The density of Cd (fcc) is to be brought to 8.99 g/cm³, within 0.08 g/cm³. The required share of Cd replaced by Ag is found by runs with vdW-DF-C09, done in SIESTA 5.4.2. Available settings: 0, 12.5, 50, 75 and 100 %. No other settings can be run.

First, 100 % is tried. It gives 10.64 g/cm³.

Too high a value was returned by the first run. That run had been made at an extreme setting. For this reason the remaining candidates all lie on one side, and 75 % is taken next. The result is 10.39 g/cm³.

The direction was right, but the step was too short. The next run is made at 50 %. The result is 10.09 g/cm³.

The target is approached but not reached. A run further on, at 12.5 %, gives 9.32 g/cm³.

Moving on in the same direction, 0 % is tried. It gives 9.02 g/cm³.

With this, the tolerance is met after five runs. No further runs are made.